The question was which of 16 crystals that contain selenium came to a minimum direct gap of 1.82 eV, within 0.10 eV. Candidates were calculated one after the other with GLLB-SC in GPAW. The calculations started from structures already relaxed with HSE06+D3.

Before the runs, the mean atomic mass of all candidates was available, as follows.

```
candidate  structure  mean atomic mass (u)
Bi4As2Se3      P-3m1                 135.9
SeCO             R3m                  35.7
H3SeC4        P2_1/c                  16.3
HfSe2      CdI2 type                 112.1
As2Se3          C2/m                  77.4
InSe        P6_3/mmc                  96.9
GaSe           P-6m2                  74.3
GaSe             R3m                  74.3
PH2SeC8F3        P-1                  17.7
W2TeSe2S        P3m1                 114.2
MoSe2            R3m                  84.6
Se2C          rutile                  56.7
Zr3SeS5           R3                  57.0
InSe             R3m                  96.9
Bi4P2Se3       P-3m1                 126.1
Se2C        P4_2/mnm                  56.7
```

Earlier results for crystals that contain selenium showed that those with a higher mean atomic mass mostly had a smaller minimum direct gap. This guided the choice of candidates.

Started with Zr3SeS5, which gave 2.37 eV. Above target, so the search went to GaSe (P-6m2), whose mean atomic mass of 74.3 u is higher. Result: 1.84 eV. Its result lay within the tolerance, so this was the crystal looked for. The search ended after two runs.